A crystal with an effective electron mass of 1.132 mₑ, within 0.040 mₑ, is sought among 15 crystals that contain strontium. One candidate at a time is calculated with LDA in SIESTA. Before these calculations, the structures were relaxed with PBE.

For each candidate, the band gap has been calculated before. These values are summarised in the table that follows.

| candidate | structure | band gap (eV) |
|---|---|---|
| SrHfAl2O6 | Imm2 | 3.88 |
| Ba2SrZr3O9 | Cmmm | 3.01 |
| SrHfO3 | P4/mbm | 3.46 |
| SrCaZr2O6 | P4/mmm | 3.11 |
| Rb2SrPbBr6 | P2_1/c | 2.50 |
| Sr2ZrPbO6 | P4/mmm | 0.37 |
| Sr2ZrSnO6 | P4/mmm | 2.07 |
| Sr2ZrHfO6 | I4/m | 3.65 |
| SrAg4PbO4 | C2 | 1.78 |
| BaSrTi2O6 | Amm2 | 1.73 |
| Sr2ZrGeO6 | Fm-3m | 3.82 |
| BaSrMg4Bi4 | P-3m1 | 0.36 |
| SrCaSn2O6 | P4/mmm | 0.73 |
| SrCaZr2Nb4O16 | C2 | 3.02 |
| SrGeO3 | R32 | 1.15 |

The choice of candidates is guided by earlier results for crystals that contain strontium. In these, the effective electron mass is mostly larger when the band gap is larger.

1. The first calculation, for Sr2ZrGeO6, gives 0.427 mₑ.
2. The result is below the target. A larger band gap is chosen next: SrHfAl2O6, with 3.88 eV, which gives 1.157 mₑ.

The crystal therefore meets the target. No further candidates were examined.